At which pressure does the volume per atom of NbSi4Ge2C3 (P3m1) come to 13.64 Å³, within 0.06 Å³? This is determined here by calculations with SevenNet-l3i5, carried out in SevenNet. Runs can be performed at 0, 3, 6, 9 and 12 GPa, and at no settings in between.

We start at 0 GPa, where the calculation yields 14.08 Å³.

At this point the result is too high. It is known that pressure lowers the volume per atom. This points the search toward 3 GPa, where the value is 13.76 Å³.

Moving on in the same direction, the next run at 9 GPa yields 13.18 Å³, as the previous step was not large enough.

With the target enclosed by the runs at 3 GPa and 9 GPa, the next calculation is placed at 6 GPa, where the result is 13.46 Å³.

Both neighbouring settings, 3 GPa and 6 GPa, miss the tolerance, although the target of 13.64 Å³ lies between their results. The search therefore reports 3 GPa as the closest, with 13.76 Å³. Interpolating linearly between the two results gives an estimate of about 4.2 GPa.